Goal: a volume per atom of 28.825 Å³ (within 0.010 Å³) for AlInSbAs (R3m), to be reached by adjusting the strain along [0001] under uniaxial stress. All runs used r2SCAN in VASP. Settings available for the runs: -1.5, -1, -0.5 and 0 %. Nothing in between could be run.

A first calculation at 0 % gave 28.907 Å³. Result too high. Because stretching a crystal usually gives it more volume, the search moved to -1 %, which returned 28.745 Å³. A straight line through the last two runs reached the target at about -0.51 %. The nearest available setting was -0.5 %, which gave 28.826 Å³. The search ended here, since the result was inside the tolerance. Total: three runs.